## Selecting among crystals that contain phosphorus by elastic constant C33

Among 12 crystals that contain phosphorus, we look for one with an elastic constant C33 of 122 GPa, to within 1 GPa. Candidates are calculated one after another with SevenNet-l3i5 in SevenNet 0.13.0.

The formation energy of every candidate is already known from earlier calculations. The table lists these values.

```
candidate           formation energy (eV/atom)
Mg2SnPCl3 (P4/mmm)                       -1.11
Al4Sb2AsP (R3m)                          -0.32
Al3As2P (I-4m2)                          -0.55
In3AsP2 (I-4m2)                          -0.23
AlGa6As4P3 (R3m)                         -0.39
Ga4SbAs2P (R3m)                          -0.28
AlGa4InP6 (P3m1)                         -0.40
Nb5P6 (P6_3/mcm)                         -0.73
In5As2P3 (R3m)                           -0.23
Al8SbAs3P4 (R3m)                         -0.50
Al3SbAsP (P3m1)                          -0.39
SrSbP (P4/nmm)                           -0.71
```

Earlier results hold a useful trend for crystals that contain phosphorus. Their elastic constants C33 mostly fall as their formation energies rise, so a higher formation energy points to a lower elastic constant C33, and this guides the choice.

1. The first candidate is In5As2P3, with an elastic constant C33 of 100 GPa.
2. This is too low, so the next candidate has a lower formation energy: Al3As2P, at -0.55 eV/atom. It gives 106 GPa.
3. The result is too low. With a lower formation energy of -0.73 eV/atom, Nb5P6 is next and gives 122 GPa.

Its value matches the target of 122 GPa within the tolerance, so this is the crystal we were looking for.